### Finding the strain along [010] under uniaxial stress that gives RuAs2 (Pnnm) the wanted maximum zone-centre phonon frequency without LO shift

The aim here is to find the strain along [010] under uniaxial stress at which the maximum zone-centre phonon frequency without LO shift of RuAs2 (Pnnm) reaches 291.98 cm⁻¹, within 0.50 cm⁻¹. The calculations use WC in SIESTA 5.4.2. Only the settings 0, +0.5, +1 and +1.5 % were available for the calculations.

At 0 %, the first calculation gives 301.41 cm⁻¹. Our first run used the outermost setting there is, and the value it gave is too high. That leaves just one side to explore, so we move on to +1 %, which yields 296.00 cm⁻¹. The straight line through the last two points meets the target at roughly +1.74 %. At +1.5 %, the closest available setting, the result is 291.92 cm⁻¹. Since the result now agrees with the target within the tolerance, no further runs are needed.

All of the runs described above are gathered in the table that follows, in the order they were made.

| strain (%) | max. phonon at Γ, no LO shift (cm⁻¹) |
|---|---|
| 0 | 301.41 |
| 1 | 296.00 |
| 1.5 | 291.92 |